**Finding a wanted minimum direct gap within crystals of four elements**

The target was a minimum direct gap of 1.061 eV, within 0.090 eV, among 10 crystals of four elements. Calculations used HLE16 in VASP, one candidate at a time. Before these calculations, the structures were relaxed with HSE06. The table below gives the known mean atomic mass of every candidate.

```
candidate   structure  mean atomic mass (u)
BaTi2PbO6        Pmm2                 53.63
LaAlCu2O4        C2/m                 44.62
HfZn2SnO6          R3                 52.40
Ba2TaBiO6        C2/m                 76.06
Li6PIO5         F-43m                 21.50
AlGaAsP          Pmm2                 50.65
BaSrTi2O6        Pmm2                 41.67
CdCu2SiTe4      I-42m                 97.25
BaCaTi2O6        Pmm2                 36.91
LaAlAu2O4        C2/m                 77.98
```

The choice of candidates followed a trend seen in earlier results for crystals of four elements: where the mean atomic mass was higher, the minimum direct gap was mostly smaller. For BaSrTi2O6, the first candidate, the result was 2.342 eV. Since the value exceeded the target, BaTi2PbO6 was chosen for its higher mean atomic mass of 53.63 u. Its result was 2.261 eV. Too high. A higher mean atomic mass was sought, and Ba2TaBiO6, at 76.06 u, gave 3.041 eV. The result for Ba2TaBiO6 moved away from the target, against the rule of thumb, so the mean atomic mass was not all that counted. The search continued. Since the value exceeded the target, CdCu2SiTe4 was chosen for its higher mean atomic mass of 97.25 u. Its result was 1.043 eV. This was the crystal sought, and the search for 1.061 eV ended after four runs.